The volume per atom of SiC (wurtzite) depends on the biaxial strain in the (10-10) plane. Using r2SCAN+rVV10 in VASP, we search for the setting that brings it to 10.22 Å³, within 0.02 Å³. Only the settings -1, -0.5, 0, +0.5 and +1 % can be used in the calculations.

A first calculation is made at 0 %. The result is 10.30 Å³.

Because the current value is too high and stretching a crystal usually gives it more volume, the setting is moved accordingly. The run at -0.5 % gives 10.21 Å³. This result lies within the tolerance of the target, and the search ends here.